### Crystals of two elements screened by electronic permittivity

The target was an electronic permittivity of 7.068, within 0.200, among 13 crystals of two elements. Each candidate was calculated separately with PBEsol in VASP. Structural relaxation had been carried out earlier with a different method, PBE. The minimum direct gap of each candidate was known from earlier calculations and is listed in the table below.

```json
[
  {"candidate": "MgF2", "structure": "rutile", "minimum direct gap (eV)": 6.64},
  {"candidate": "MgTe", "structure": "wurtzite", "minimum direct gap (eV)": 2.26},
  {"candidate": "TlCl", "structure": "rock salt", "minimum direct gap (eV)": 2.41},
  {"candidate": "PbI2", "structure": "rutile", "minimum direct gap (eV)": 2.11},
  {"candidate": "Ge3N4", "structure": "Fd-3m", "minimum direct gap (eV)": 1.85},
  {"candidate": "SiC", "structure": "zinc blende", "minimum direct gap (eV)": 4.42},
  {"candidate": "PbCl2", "structure": "rutile", "minimum direct gap (eV)": 3.12},
  {"candidate": "GaN", "structure": "NiAs type", "minimum direct gap (eV)": 1.35},
  {"candidate": "BN", "structure": "wurtzite", "minimum direct gap (eV)": 8.14},
  {"candidate": "Si3N4", "structure": "P6_3/m", "minimum direct gap (eV)": 4.31},
  {"candidate": "PbBr2", "structure": "rutile", "minimum direct gap (eV)": 2.68},
  {"candidate": "GaN", "structure": "wurtzite", "minimum direct gap (eV)": 1.67},
  {"candidate": "CdF2", "structure": "rutile", "minimum direct gap (eV)": 2.74}
]
```

The choice of candidates followed earlier results for crystals of two elements, in which a larger minimum direct gap mostly came with a lower electronic permittivity.

First, BN was calculated, giving 4.657.

A result that low called for a smaller minimum direct gap. The next candidate, MgF2, with a minimum direct gap of 6.64 eV, gave 1.993.

Contrary to the rule of thumb, MgF2 gave a result further from the target. The minimum direct gap evidently did not decide everything, and the search continued. A result that low called for a smaller minimum direct gap. The next candidate, GaN (NiAs type), with a minimum direct gap of 1.35 eV, gave 9.421.

A linear estimate from the last two results placed the target near a minimum direct gap of 3.03 eV. The closest remaining candidate was PbCl2, at 3.12 eV, which gave 4.107.

A linear estimate through the last two results suggested a minimum direct gap near 2.13 eV. The nearest remaining candidate, PbI2 at 2.11 eV, yielded 6.409.

The linear estimate from the last two results pointed to a minimum direct gap of about 1.82 eV, and Ge3N4, whose minimum direct gap was 1.85 eV, came closest of the remaining crystals. It gave 7.066.

This crystal was the one sought, and no further candidates were examined.